## Adjusting biaxial strain in the (11-20) plane to set the volume per atom of CoCuSn2 (P-3m1)

Target: a volume per atom of 17.10 Å³ (tolerance 0.03 Å³) for CoCuSn2 (P-3m1), adjusted through the biaxial strain in the (11-20) plane. Method: PBEsol, VASP 6.6.1. Calculations are available only at -2.4, -1.6, -0.8 and 0 %.

The initial calculation at 0 % yields 17.28 Å³.

The result is too high. The side of the next step is fixed by the fact that stretching a crystal usually gives it more volume, and the run at −0.8 % gave 17.16 Å³.

The target has not yet been reached in this direction. A run further on, at −1.6 %, gives 17.03 Å³.

Between the adjacent settings −1.6 % and −0.8 % the result passes the target of 17.10 Å³, but at neither setting is it within the tolerance. The best available setting is −0.8 % (17.16 Å³). Interpolating linearly gives approximately −1.17 %.

All runs are summarized in the table below, in the sequence in which they were carried out.

| strain (%) | volume per atom (Å³) |
|---|---|
| 0 | 17.28 |
| −0.8 | 17.16 |
| −1.6 | 17.03 |